**Matching a target volume per atom of MgZnIN (R3m) through adjustment of the pressure**

For MgZnIN (R3m), the pressure is to be found at which the volume per atom equals 17.01 Å³ within 0.20 Å³. To this end, a series of calculations is performed in GPAW with PBE. Runs were possible at 0, 4, 8, 12 and 16 GPa only, and the discussion below is confined to these settings.

As a starting point, the calculation at 4 GPa gives 16.54 Å³. At 0 GPa, the calculation gives 17.53 Å³. This setting was selected because the preceding value was too low and because pressure lowers the volume per atom. It follows that none of the available settings satisfies the criterion. The target of 17.01 Å³ lies between the values obtained at 0 GPa and 4 GPa, two neighbouring settings, but each deviates by more than the tolerance. The smaller deviation belongs to 4 GPa, at 16.54 Å³. By linear interpolation, the target would be reached at approximately 2.1 GPa.